The task is to find, among 10 crystals that contain iodine, a crystal whose elastic constant C11 lies within 2.0 GPa of 11.9 GPa. Candidates are calculated one after the other with r2SCAN+D3(BJ) in VASP. Earlier calculations give the following volume per atom for each of the candidates.

```
candidate  structure  volume per atom (Å³)
La2GeI2         R-3m                37.556
HgI           I4/mmm                35.889
PI3             P6_3                40.342
SeI2          rutile                41.959
LiI         wurtzite                31.980
SnI4           P-43m                46.633
CuI         wurtzite                26.667
SI2           rutile                38.033
Be2AsI          P3m1                21.782
AuI         P4_2/ncm                32.364
```

Since earlier results for crystals that contain iodine show that those with a larger volume per atom mostly have a lower elastic constant C11, the volume per atom of each candidate offered a guide to where its elastic constant C11 would lie.

For the first candidate, LiI, the calculated elastic constant C11 is 24.8 GPa.

With the value too high, a candidate with a larger volume per atom follows. HgI, whose volume per atom is 35.889 Å³, gives 15.8 GPa.

According to a straight line through the last two results, a volume per atom of about 37.583 Å³ should meet the target. The closest of the remaining crystals is La2GeI2, with 37.556 Å³, which gives 61.1 GPa.

The result for La2GeI2 moved away from the target, against the rule of thumb, so the volume per atom is not all that counts. The search continues. With the value too high, a candidate with a larger volume per atom follows. SnI4, whose volume per atom is 46.633 Å³, gives 9.0 GPa.

The result lies below the target. The next candidate therefore has a smaller volume per atom: SeI2, at 41.959 Å³, which gives 10.7 GPa.

With this, the search has found the crystal it was looking for after five runs.